Search over the pressure for a specified change in volume per atom in Si (diamond)

At what pressure does the change in volume per atom of Si (diamond) reach −5.618 %, to within 0.200 %? This is answered with a series of PBEsol calculations in ABINIT. The permitted settings are fixed at 1.5, 3, 4.5 and 6 GPa, and no other values can be requested.

The search begins with a run at 4.5 GPa. The result is −4.298 %. The result exceeds the target. To establish the direction, a further run is made at 3 GPa, returning −2.968 %. The last two runs, joined by a straight line, point to about 6.0 GPa. Running at the nearest available setting, 6 GPa, gives −5.542 %. This lies within the tolerance, so the search ends.

The following table records each of the runs in turn, from first to last.

| pressure (GPa) | change in volume (%) |
|---|---|
| 4.5 | −4.298 |
| 3 | −2.968 |
| 6 | −5.542 |